**Screening crystals with the zinc-blende structure for a target minimum direct gap**

Which of 10 crystals with the zinc-blende structure has a minimum direct gap of 5.0 eV, to within 0.1 eV? We calculate the minimum direct gap with G0W0@LDA in ABINIT 10.8.3, one candidate at a time. Before these calculations, the structures were relaxed with a different method, r2SCAN. The table below lists the mean atomic mass of each candidate, which is already known.

```
candidate  mean atomic mass (u)
ZnO                       40.69
GeC                       42.32
GaP                       50.35
MgS                       28.18
AlP                       28.98
InP                       72.90
TiC                       29.94
SiGe                      50.36
AlSb                      74.37
SnC                       65.36
```

A useful guide comes from earlier results for crystals with the zinc-blende structure. Those with a higher mean atomic mass mostly have a smaller minimum direct gap, so we pick candidates with this in mind. Our first candidate, AlP, has a minimum direct gap of 4.0 eV. The value lies below the target. Moving to a lower mean atomic mass, we calculate MgS, whose mean atomic mass is 28.18 u, and get 5.0 eV. The result for MgS, 5.0 eV, meets the target. Two runs were needed in all.